Problem: for LiAl (Fd-3m), which biaxial strain in the (111) plane brings the strain normal to the plane to −0.501 % within 0.050 %? Each trial is a PBEsol calculation in GPAW 26.7.0. Runs are possible only at -2, -1, +1 and +2 %.

At −1 %, the first run gives 0.291 %. Because a crystal that is stretched in a plane usually gets thinner across it, a result that is too high calls for +1 % next. It gives −0.266 %. Drawing a straight line through the last two points puts the target near +1.8 %. We run the nearest setting, +2 %, and get −0.467 %. Close enough to −0.501 %, within the tolerance. Done.